At which biaxial strain in the (001) plane does the band gap of SnO2 (rutile) come to 0.73 eV, within a tolerance of 0.01 eV? Calculations with PBEsol, carried out in FLEUR, are used to answer this. Runs were possible at 0, +0.75, +1.5 and +2.25 % only, and the discussion below is confined to these settings.

As a starting point, the calculation at 0 % gives 0.91 eV. The value obtained at the extreme setting used first is too high. This leaves only the settings on one side to be examined, beginning with +1.5 %, for which the calculation gives 0.78 eV. Drawing a straight line through the two most recent results, the target would be met at approximately +2.08 %. The calculation is therefore made at +2.25 %, the nearest available setting, and gives 0.73 eV. The result agrees with the target of 0.73 eV to within the tolerance, so no further runs are required.